The aim here is to find the pressure that gives MgSnBi2O6 (Cm) a density of 8.227 g/cm³ within 0.030 g/cm³. All calculations were done with PBE in VASP. Only 0, 2.5, 5 and 7.5 GPa can be used as settings.

A first run at 0 GPa results in 7.564 g/cm³. At this point the result was too low. It is known that pressure raises the density, so the next run used 5 GPa and gave 8.018 g/cm³.

A straight line through the last two runs reaches the target at about 7.3 GPa. The nearest available setting is 7.5 GPa, which gives 8.209 g/cm³. This is within the tolerance of the target, so I stopped the search here.